### Ti3Co7Mo3 (R3m): choice of biaxial strain in the (11-20) plane for a target volume per atom

At what biaxial strain in the (11-20) plane does the volume per atom of Ti3Co7Mo3 (R3m) reach 12.776 Å³, within 0.020 Å³? Calculations with MACE-MPA-0 in MACE 0.3.16 answer this. The choice of setting is limited to -1.5, -0.75, 0, +0.75 and +1.5 %.

Starting at 0 % gives a value of 12.866 Å³. The last result was too high. The choice of the next setting follows from the fact that stretching a crystal usually gives it more volume. That setting is -1.5 %. It yields 12.660 Å³. A linear estimate from the last two runs puts the target near -0.66 %. The run is made at -0.75 %, the closest available setting. The result is 12.763 Å³. That is within the allowed distance from 12.776 Å³. The search is complete.